### The biaxial strain in the (001) plane required for a prescribed minimum direct gap in ScAlIn2N4 (P2/m)

Using FLEUR MaX-R8.1 at the PBE level, I search for the biaxial strain in the (001) plane that brings the minimum direct gap of ScAlIn2N4 (P2/m) to 1.39 eV, with a tolerance of 0.02 eV. I could only run calculations at -2, -1, 0, +1 and +2 %, so the answer is restricted to these settings.

At 0 %, the first calculation yields 1.22 eV. The value lies below the target. With only one point I cannot tell the direction, so I try +1 % next and obtain 1.04 eV. The last two runs, joined by a straight line, put the target at roughly −0.9 %. At −1 %, the nearest available setting, I find 1.32 eV. I continue in the same direction to −2 %, as the previous step was too short. It gives 1.38 eV. The result agrees with 1.39 eV within the tolerance, which concluded the search. In total I made four runs.